Goal: find, among 11 films that contain sodium, a crystal whose surface energy is within 0.030 J/m² of 0.510 J/m². The surface energy of each candidate is calculated separately with PET-OMat-S in UPET. Earlier calculations give the mean nearest-neighbour distance of each candidate, listed below.

```
candidate,crystal structure,film,mean nearest-neighbour distance (Å)
NaPN2(110),I-42d,8.8 Å,1.8091
NaC(110),I4_1/acd,12.0 Å,1.9124
Na2S(001),Pnma,8.3 Å,2.7069
RbNaICl(110),P4mm,12.9 Å,2.9470
NaCoO2(11-20),R-3m,4.3 Å,1.9668
Na3P(10-10),P6_3/mmc,17.1 Å,2.7985
NaCoF4(010),Cmmm,7.1 Å,1.9751
NaYbS2(11-20),R-3m,3.9 Å,2.5889
NaHg2(10-11),P6/mmm,10.7 Å,3.1180
Na2LiSn(10-10),P6_3/mmc,8.7 Å,2.9444
Na3I2Br(11-20),P-6m2,6.5 Å,2.9868
```

The search draws on a trend seen earlier for films that contain sodium: a larger mean nearest-neighbour distance mostly comes with a lower surface energy.

Candidate 1, NaPN2(110), yields 1.377 J/m². The result exceeds the target. Moving to a larger mean nearest-neighbour distance, we take Na2LiSn(10-10) (2.9444 Å), which gives 0.521 J/m². This is the crystal the search was looking for.